We seek the share of Cl replaced by Br for which the refractive index of Cs2TeCl6 (Fm-3m) equals 1.88 within 0.01. The calculations are done with PBEsol using VASP. Calculations could be carried out at 0, 16.7, 50, 83.3 and 100 % and at no other settings.

The starting point is 100 %. It gives 2.06. Since the first setting lies at one end of the range, a result that is too high leaves only one side open. The search moves to 83.3 %. This run gives 2.02.

Fitting a straight line to the last two runs points to about 25 %. We take 16.7 % as the nearest option. The result is 1.88. This is close enough to the target value of 1.88. The search therefore ends.